Calculations with PBE in CP2K 2026.2 were used to determine the pressure at which the volume per atom of AlIn2Sb2P (C2/m) reaches 24.444 Å³, within 0.200 Å³. No settings other than 0, 2, 4 and 6 GPa were considered in the calculations.

A first run is made at 0 GPa. It gives 27.175 Å³.

The next run used 2 GPa, which gave 25.646 Å³. This setting was chosen on the side indicated by physics, since pressure lowers the volume per atom and the preceding value was too high.

A linear estimate through the last two results gives about 3.6 GPa. The closest available setting, 4 GPa, is used next and yields 24.555 Å³.

The deviation from the target is within the tolerance. The search was therefore closed.

A complete record of the runs, arranged in the order in which they were made, is given in the table below.

```
pressure (GPa)  volume per atom (Å³)
0                             27.175
2                             25.646
4                             24.555
```